This search looks for the pressure that brings the change in volume per atom of Al2GaAs3 (Cmcm) to -3.0 % within 0.4 %, using GPAW with PBE. The set of settings that can be run is fixed to 2, 4, 6 and 8 GPa.

The first run, at 8 GPa, gives -10.5 %.

With the first run at the end of the range already too low, every remaining candidate lies on one side. The workflow picks 4 GPa and obtains -5.9 %.

From the last two runs, a linear estimate lands at about 1.5 GPa. The closest setting we have is 2 GPa. There the value is -3.1 %.

That is close enough to -3.0 %, and the search ends after three runs.